Mean nearest-neighbour distance of Ge2Bi2Te5 (R3m) as a function of biaxial strain in the (0001) plane

Search for the biaxial strain in the (0001) plane that brings the mean nearest-neighbour distance of Ge2Bi2Te5 (R3m) to 3.010 Å, within 0.001 Å. The values are calculated with rev-vdW-DF2 in VASP 6.6.1. Runs can be made only at -1, 0, +1 and +2 %. Settings in between cannot be run.

First run: 0 %, giving 2.990 Å.

Because stretching a crystal usually moves its atoms apart and the current value is too low, the next setting to try is +1 %. This yields 3.000 Å.

A straight line through the last two runs reaches the target at about +2.0 %. The nearest available setting is +2 %. It gives 3.010 Å.

At +2 % the value is 3.010 Å. The target is met after three runs.

All runs are collected below. They appear in the order in which they were made.

```
strain (%)	mean nearest-neighbour distance (Å)
0	2.990
1	3.000
2	3.010
```